## Searching among films with (11-20) faces for a chosen ionisation energy

The question here is which of 11 films with (11-20) faces has an ionisation energy of 5.178 eV, to within 0.050 eV. I calculated the ionisation energy of the candidates one after another with HSE06, using VASP 6.6.1. The structures used here had been relaxed with PBEsol in advance.

Earlier calculations provide the band gap for each of the candidates. These values are collected in the table below.

| candidate | crystal structure | film | band gap (eV) |
|---|---|---|---|
| Al4GaSb5(11-20) | R3m | 8.7 Å | 1.245 |
| BiP(11-20) | R3m | 12.2 Å | 0.480 |
| TiSi3C4(11-20) | P3m1 | 7.8 Å | 1.575 |
| Al2BiAs(11-20) | R3m | 4.2 Å | 2.136 |
| CdHgTeS(11-20) | P3m1 | 6.6 Å | 2.156 |
| MgTe(11-20) | wurtzite | 11.4 Å | 3.461 |
| CdHgSeS(11-20) | R3m | 8.5 Å | 1.908 |
| Cd2HgSeS2(11-20) | P3m1 | 8.4 Å | 2.125 |
| AlGaInSb3(11-20) | P3m1 | 6.6 Å | 0.554 |
| AlCuO2(11-20) | P6_3/mmc | 7.1 Å | 2.953 |
| MgCdSe2(11-20) | R3m | 4.3 Å | 3.380 |

I chose candidates using a trend seen in earlier results for films with (11-20) faces: those with a larger band gap mostly also have a higher ionisation energy.

I started the search with Cd2HgSeS2(11-20), whose ionisation energy came out as 6.276 eV. Since the result is above the target, the next candidate was BiP(11-20), with a smaller band gap of 0.480 eV. This gave 4.805 eV. A straight line through the last two results puts the target at a band gap of about 0.897 eV. Of the remaining candidates, AlGaInSb3(11-20) comes closest, at 0.554 eV, and it gave 5.098 eV. That is too low. Moving to a larger band gap, I calculated Al4GaSb5(11-20), whose band gap is 1.245 eV, and found 5.197 eV. This matches the target of 5.178 eV within the tolerance, so the search ended here after four runs.